## Matching a required transverse speed of sound among crystals with the cubic Laves structure

Task: find which of 10 crystals with the cubic Laves structure has a transverse speed of sound of 1.6 km/s, within 0.1 km/s. Transverse speed of sound is calculated one candidate at a time with MACE-MPA-0 in MACE.

The candidates and their volumes per atom, from earlier calculations:

```
candidate	volume per atom (Å³)
KSb2	32.3
TaFe2	13.2
ThIr2	19.1
ZrCo2	13.9
CsP2	24.2
ZrZn2	16.7
ThNi2	16.6
TiZn2	15.1
KBi2	36.8
CsZn2	31.0
```

Earlier results for crystals with the cubic Laves structure mostly pair a larger volume per atom with a lower transverse speed of sound. The next candidate is chosen on that basis.

Candidate one, TaFe2, yields 2.2 km/s. The result is above target. Next is ThIr2, with a larger volume per atom of 19.1 Å³, giving 1.6 km/s. The result lies within the tolerance, so the search stops at this crystal.